Search among crystals of space group P-43m for a target band gap

Which of 8 crystals of space group P-43m has a band gap of 2.818 eV, within 0.100 eV? I calculated the band gap with HISS in the unnamed plane-wave code, one candidate at a time. The structures used here were relaxed beforehand with r2SCAN. The known mean atomic mass of the candidates is as follows.

```
candidate,mean atomic mass (u)
ZnCd3S4,66
Zn3BeSe4,65
ZnBe3Se4,51
In4AsP3,78
Mg3ZnTe4,81
Zn3CdS4,55
In4As3P,89
CuBC4N4,18
```

For crystals of space group P-43m, earlier results indicate that a higher mean atomic mass mostly goes with a smaller value of band gap, and I chose the candidates with this in mind. The first candidate is Zn3CdS4, and its band gap comes out as 3.456 eV. Since the result is too high, the next candidate has a higher mean atomic mass. I chose Zn3BeSe4 (65 u), which gives 3.451 eV. The result lies above the target, so the next candidate was In4AsP3, with a higher mean atomic mass of 78 u. Its result is 1.477 eV. A straight line through the last two results puts the target at a mean atomic mass of about 69 u. Of the remaining candidates, ZnCd3S4 comes closest (66 u), and it gives 2.804 eV. So this is the crystal that the search was meant to find, reached after four runs.